### Finding the biaxial strain in the (001) plane for a set minimum direct gap in MgBe3Ge4P8 (C2)

The task is to find the biaxial strain in the (001) plane that brings the minimum direct gap of MgBe3Ge4P8 (C2) to 1.641 eV, within 0.020 eV. Each run uses GLLB-SC in GPAW 26.7.0. A separate method, HSE06, supplies the relaxed crystal structures used here. Runs are possible at -2.25, -1.5, -0.75 and 0 % only.

The first run, at 0 %, gives 1.896 eV. The first result, from a setting at the end of the range, lies above the target. The remaining settings all lie on one side, and the search picks −0.75 % from them. This run returns 1.789 eV. The last two runs, joined by a straight line, point to about −1.79 %. The search takes −1.5 %, the nearest available, and obtains 1.629 eV. With this result inside the tolerance, the search concludes after three runs.